### Adjustment of the strain along [0001] under uniaxial stress for a chosen Fermi velocity of AlCu (R-3m)

To find the strain along [0001] under uniaxial stress that gives AlCu (R-3m) a Fermi velocity of 9.871 ×10⁵ m/s within 0.020 ×10⁵ m/s, I ran a series of rVV10 calculations with Quantum ESPRESSO. I could run the calculations only at the following settings: -1.2, 0, +1.2 and +2.4 %.

My first calculation was made at 0 % and gave 9.791 ×10⁵ m/s. The result lay below the target, and with only one run the direction was unclear. A run at -1.2 % gave 9.866 ×10⁵ m/s. The result meets the target of 9.871 ×10⁵ m/s within the tolerance, which ended the search after two runs.